**Finding the pressure that gives Si11Ge3 (Imm2) a set lattice parameter c**

The pressure is sought at which the lattice parameter c of Si11Ge3 (Imm2) comes to 37.943 Å (tolerance 0.040 Å). Method: r2SCAN+rVV10 in VASP 6.6.1. Runs are possible only at 0, 1.5, 3 and 6 GPa.

The run at 0 GPa comes out at 38.321 Å. Pressure usually shortens the lattice parameters. With the value too high, the search moves to 1.5 GPa, which gives 38.124 Å. A linear estimate puts the target at about 2.9 GPa, so 3 GPa is next and gives 37.939 Å. This lies within the tolerance. Done after three runs.